At which strain along [1-100] under uniaxial stress does the volume per atom of MgZn2O3 (P3m1) reach 11.86 Å³, within 0.01 Å³? Calculations with PBEsol in VASP are used to find out. Runs can be done only at -3, -2, -1 and 0 %, and at no other settings.

The first run, at −1 %, gives 11.83 Å³.

The current value is too low. It is known that stretching a crystal usually gives it more volume, so 0 % is the sensible next setting. It gives 11.86 Å³.

This result is within tolerance, and the search is done.